Which pressure yields a density of states at the Fermi level of 0.724 states/eV per atom (within 0.007 states/eV per atom) for BaNi2As2 (I4/mmm)? We answer with PBEsol calculations in CP2K 2026.2. The set of possible settings consists of 0, 4, 8 and 16 GPa and nothing in between.

We start at 0 GPa and obtain 0.745 states/eV per atom. The run at the extreme setting returns a value above the target. This leaves settings on one side only, and the next candidate there is 8 GPa. It yields 0.671 states/eV per atom.

A straight line through the last two runs reaches the target at about 2.3 GPa. The nearest available setting, 4 GPa, gives 0.727 states/eV per atom. With this run the target 0.724 states/eV per atom is met within the tolerance. The search is complete after three runs.